### Searching crystals of three elements for a target volume per atom

Which of 14 crystals of three elements has a volume per atom of 38.3 Å³, within 0.7 Å³? The volume per atom is calculated with PBE in VASP for one candidate at a time. The mean atomic mass of each candidate is already known and is listed below.

| candidate | structure | mean atomic mass (u) |
|---|---|---|
| SrNi2Si4 | Fddd | 45.34 |
| In4AsP3 | P-4m2 | 78.39 |
| BaZn2Ga2 | P4/nmm | 81.51 |
| TiSi3O8 | C2/m | 21.68 |
| Mg3Mn4Al2 | P-1 | 38.51 |
| Y2Ni3Ge4 | Cmce | 71.60 |
| AlIn3Bi4 | P-43m | 150.92 |
| Ge5Se3S2 | R-3m | 66.42 |
| Tm6CoRh | Pmc2_1 | 146.93 |
| Mg3Zn3N4 | P2/m | 32.51 |
| MgMn2O4 | Cmcm | 28.31 |
| NiCuIr2 | I4/mmm | 126.67 |
| Mn4Ni4P7 | I4/mmm | 44.76 |
| LaAl2Co | Cmcm | 62.95 |

For crystals of three elements, earlier results indicate that the mean atomic mass and the volume per atom mostly rise together: a higher mean atomic mass tends to accompany a larger volume per atom. The choice of candidates follows this.

Starting with Mn4Ni4P7, the volume per atom is found to be 12.2 Å³.

Because the result is too low, AlIn3Bi4 is calculated next. Its mean atomic mass of 150.92 u is higher, and it yields 38.3 Å³.

The crystal therefore meets the requirement, and no further candidate is examined.